We ask at which biaxial strain in the (0001) plane the density of Mg3Al2O6 (R3m) reaches 3.146 g/cm³, within 0.006 g/cm³, and answer this with PBEsol calculations in VASP. Calculations are available only at the following settings: -1.6, -0.8, 0, +0.8 and +1.6 %.

A first calculation at 0 % gives a value of 3.202 g/cm³. The current value is too high, and the physics offers a clear guide here: stretching a crystal usually lowers its density. Following this, the search turns to +0.8 %, where the value is 3.167 g/cm³. From a linear estimate based on the last two runs, the target should lie near +1.28 %. A run at the nearest available setting, +1.6 %, gives 3.135 g/cm³. It is not possible to reach 3.146 g/cm³ within the tolerance with the available settings. The two neighbouring settings +0.8 % and +1.6 % give results on either side of it, the closer being +1.6 % at 3.135 g/cm³. Taking a straight line between them, the target would correspond to about +1.32 %.